Locating a crystal of a given transverse speed of sound among crystals of space group C2/m that contain cobalt

The study searches 12 crystals of space group C2/m that contain cobalt for one with a transverse speed of sound of 2.46 km/s, within 0.03 km/s. We compute the transverse speed of sound for one candidate after another, using EAM in LAMMPS 22 Jul 2025.

Each candidate already has a calculated volume per atom, shown in the table.

```
candidate    volume per atom (Å³)
Fe2CoNi4Pd                 11.731
Ta3AlCo8                   12.649
CoCuAg2                    14.598
CoCuAu2                    14.382
CoCu3                      11.652
Co2PdPt                    13.009
Fe9CoPt2                   11.513
Co5Pd2                     12.357
CoNi4                      10.950
FeCo3                      11.214
Fe2CoNi3Pd2                12.328
FeCo2Pd                    12.148
```

Earlier results for crystals of space group C2/m that contain cobalt show that those with a larger volume per atom mostly have a lower transverse speed of sound. This guides the choice of candidates.

We begin with Fe9CoPt2, which gives 2.77 km/s. Too high. The next candidate, Ta3AlCo8, has a larger volume per atom (12.649 Å³) and yields 2.36 km/s. From a linear estimate, the target lies at a volume per atom of about 12.372 Å³. Among the candidates left, Co5Pd2 is closest with 12.357 Å³, giving 2.36 km/s. Too low. The next candidate, FeCo2Pd, has a smaller volume per atom (12.148 Å³) and yields 2.31 km/s. With FeCo2Pd, the value moves away from the target despite the rule of thumb. The volume per atom is thus not the only factor, and we go on. Since the value lies below the target, we choose a smaller volume per atom and calculate CoCu3 (11.652 Å³), which gives 2.49 km/s. This crystal meets 2.46 km/s, and the search concludes.